This entry searches 9 crystals of three elements for a band gap of 1.2 eV. A deviation of 0.1 eV is accepted. Each candidate is calculated in turn with vdW-DF3-opt1 in Quantum ESPRESSO. Relaxation of the structures was done separately, with r2SCAN.

The candidates and their known mean atomic masses are listed below.

```
candidate  structure  mean atomic mass (u)
AlCu3Pt4      I4/mmm                 124.7
In2BiAs        P-4m2                 128.4
MgZnS2           R3m                  38.5
ZnSnSb2        I-42d                 106.9
MgZnSe2          R3m                  61.9
NbGaO4          C2/m                  37.8
MgZnTe2          R3m                  86.2
Hf3N2O3         Cmcm                  76.4
Ta5CoMo4      P4/mmm                 134.7
```

Among crystals of three elements, a higher mean atomic mass mostly goes with a smaller band gap. This rule comes from earlier results. It is used to pick the next candidate. The first candidate is Hf3N2O3. Its band gap comes out as 3.3 eV. The target is lower. Hence Ta5CoMo4 is tried, whose mean atomic mass is higher at 134.7 u. Its value is 0.0 eV. The linear estimate from the last two results is a mean atomic mass of roughly 113.5 u. ZnSnSb2, with 106.9 u, is the closest of those left, and its result is 0.0 eV. This is below the target. The next candidate should have a lower mean atomic mass. The choice is MgZnTe2 (86.2 u), which gives 1.2 eV. The crystal matches the target within the tolerance. No further candidates are needed.